A search was made for the pressure at which the entropy at 298 K of LaNbO4 (C2/c) equals 22.29 J/(K·mol of atoms) to within 0.10 J/(K·mol of atoms), using PET-OMAD-S as implemented in UPET 0.3.1. Calculations are available only at 0, 4, 8 and 12 GPa, so the search is confined to these settings.

A first run at 0 GPa produces 22.93 J/(K·mol of atoms). With the first run placed at one end of the range of settings and its result too high, the remaining candidates all lay on one side, and the following run, at 8 GPa, gave 21.61 J/(K·mol of atoms). Drawing a straight line through the last two points suggests a setting of about 3.9 GPa. The calculation at 4 GPa, the nearest possible value, gives 22.27 J/(K·mol of atoms). This is close enough to the target of 22.29 J/(K·mol of atoms), and the search ended after three runs.